**Search for the pressure that gives MoS2 (R3m) a target lattice parameter c**

The question is at which pressure the lattice parameter c of MoS2 (R3m) reaches 18.0022 Å, within 0.0300 Å. Calculations with PET-OMat-S+D3(BJ) in UPET 0.3.1 answer it. No runs can be made at settings other than 0, 0.5, 1, 1.5 and 2 GPa.

At 0 GPa, the first run gives 18.2913 Å. Status: the value is too high. Known relation: pressure usually shortens the lattice parameters. Next setting: 0.5 GPa. Result: 18.1374 Å. The last two results define a straight line. It meets the target near 0.94 GPa. The next run is at 1 GPa, the nearest available setting, and gives 18.0054 Å. The target of 18.0022 Å is met within the tolerance. The search stops here.

Below, the runs are listed in the order in which they were carried out.

| pressure (GPa) | c (Å) |
|---|---|
| 0 | 18.2913 |
| 0.5 | 18.1374 |
| 1 | 18.0054 |